**Finding a target effective electron mass among crystals that contain potassium**

Goal: pick, from 10 crystals that contain potassium, a crystal with an effective electron mass of 0.14 mₑ within 0.02 mₑ. The effective electron mass comes from PBEsol runs in VASP 6.6.1, one candidate at a time. We already know the minimum direct gap of each candidate from earlier calculations, listed here.

```
candidate          minimum direct gap (eV)
K5LiSe3 (P-62m)                      1.435
KSeCN (Pbcm)                         3.648
K2WO4 (C2/m)                         4.736
KGeAsO (R3m)                         0.709
KNaTaNbO6 (Pmmm)                     1.855
KH (rock salt)                       3.248
KAgH2O2 (Pm)                         1.095
K2TaPO6 (Fm-3m)                      2.837
K2PtBr4 (P4/mmm)                     1.434
K2LiAs (P6_3/mmc)                    0.435
```

Among crystals that contain potassium, those with a larger minimum direct gap mostly have a larger effective electron mass, according to earlier results. We use this to choose the next candidate.

The search begins with K2PtBr4. Its effective electron mass comes out at 0.67 mₑ.

The result exceeds the target. We move to a smaller minimum direct gap and take KGeAsO (0.709 eV), which yields 0.36 mₑ.

Above target. Next comes K2LiAs, with a smaller minimum direct gap (0.435 eV), and the result is 0.14 mₑ.

That result matches the target within the tolerance, and this crystal is the one the search looks for.